# Screening crystals of space group I4/m for a chosen density

We seek a crystal among 13 crystals of space group I4/m with a density of 5.549 g/cm³, within 0.100 g/cm³. The density is computed for one candidate at a time. The calculations use MACE-MPA-0 in MACE. The mean atomic mass is known for all candidates. The table gives it.

```
candidate,mean atomic mass (u)
RuGePb2O6,68.4
ZrTiPb2O6,64.9
Sr2TiRuO6,42.0
Nb5Cu4Si4,63.9
Mg4ZnSe5,55.7
MgMoPb2O6,63.1
Sr2GaSbO6,46.3
ZnCd4O5,59.5
Ca2RuSnO6,39.6
Al4Cu,34.3
La2AlRuO6,50.2
Sr2NbSnO6,48.3
PbZrO3,69.3
```

Earlier results for crystals of space group I4/m show a pattern. Those with a higher mean atomic mass mostly have a higher density. This guides the choice.

RuGePb2O6 is calculated first. Its density is 9.171 g/cm³. The result lies above the target. So we move to a lower mean atomic mass. Sr2TiRuO6, with 42.0 u, gives 5.596 g/cm³. That is the crystal we wanted. The search took two runs.